Our target is a Fermi velocity of 5.130 ×10⁵ m/s for FePt (P4/mmm), within 0.020 ×10⁵ m/s. We vary the pressure and calculate each setting with WC in Quantum ESPRESSO 7.5. Before these calculations, we relax the crystal structures with PBE. We restrict the search to 0, 5, 10 and 20 GPa, since these are the only settings at which a run is possible.

We start with 20 GPa and obtain 5.337 ×10⁵ m/s. Our first choice is the setting at one end of the range, and the result is too high. Only one side is left to search. We continue with 5 GPa, which gives 5.133 ×10⁵ m/s. The result matches 5.130 ×10⁵ m/s within the tolerance, which ends the search.